Finding the pressure that gives BaCaHf2O6 (P4/mmm) the desired mean nearest-neighbour distance

This section follows a search for the pressure that brings the mean nearest-neighbour distance of BaCaHf2O6 (P4/mmm) to 2.227 Å, with a tolerance of 0.002 Å, based on PBE runs in SIESTA. Runs are available at 0, 3, 6 and 9 GPa and at no other settings, which means the setting in question can only be one of these.

The first run, at 6 GPa, gives 2.222 Å. It is known that pressure usually brings the atoms closer together. With the current value too low, this pointed the search toward 3 GPa, and the run there gave 2.234 Å. Although 2.227 Å falls between the results of the adjacent settings 3 GPa and 6 GPa, neither lies within the tolerance, so the search ends without a match. The best available setting is 6 GPa, giving 2.222 Å, and interpolating linearly between the two results gives about 4.8 GPa.